## Candidates among carbon interstitials for a wanted defect formation energy

The target was a defect formation energy of -2.046 eV, within 0.200 eV. The candidates were 12 carbon interstitials. I calculated one at a time, with PET-OMAD-S in UPET 0.3.1.

Here is the maximum shift of a host atom of each candidate from earlier calculations.

```
candidate	crystal structure	defect	max. shift of a host atom (Å)
BaAl2	cubic Laves	C interstitial, cell of 25 atoms	0.26
Tl2Au	I4/mcm	C interstitial, cell of 25 atoms	0.51
Ti2C	Fd-3m	C interstitial, cell of 25 atoms	0.07
W3Mo	Cmmm	C interstitial, cell of 37 atoms	0.38
CaMgSi2Ge2	R3m	C interstitial, cell of 25 atoms	0.71
Ti5Se4	I4/m	C interstitial, cell of 28 atoms	0.88
Ir2RuWO8	Cmmm	C interstitial, cell of 25 atoms	0.93
CaSi2	CdI2 type	C interstitial, cell of 28 atoms	0.69
Si4GeSn2C5	Cm	C interstitial, cell of 37 atoms	0.56
NbMo2CN2	P-6m2	C interstitial, cell of 25 atoms	0.72
Hf2CN	C2/m	C interstitial, cell of 33 atoms	1.35
Hf4Al3	P6/mmm	C interstitial, cell of 29 atoms	0.36
```

Earlier results help here. For carbon interstitials, those with a larger maximum shift of a host atom mostly show a higher defect formation energy. So the maximum shift of a host atom guides the search. The first run was for the C interstitial in Ir2RuWO8. It gave a defect formation energy of 3.116 eV. Too high. Next was the C interstitial in Ti2C, with a smaller maximum shift of a host atom of 0.07 Å. The result was -2.015 eV. That matches -2.046 eV within the tolerance. This is the one. It took two runs.